**Finding the right strain along [0001] under uniaxial stress for a chosen band gap in MgZnO2 (R-3m)**

The aim here is to find the strain along [0001] under uniaxial stress at which MgZnO2 (R-3m) has a band gap of 3.026 eV, give or take 0.010 eV, using calculations with r2SCAN in the unnamed code. Any answer has to come from a short list, since runs are available at -2, -1, 0, +1 and +2 % and nowhere in between.

Starting at 0 %, we obtain 2.979 eV. This is below the target, but one run alone cannot say in which direction to move. A second run at +2 % gives 2.860 eV. Drawing a straight line through the two most recent results puts the target near -0.8 %. We run at -1 %, the closest setting on offer, and get 3.031 eV. That is within the tolerance, so the search stops here.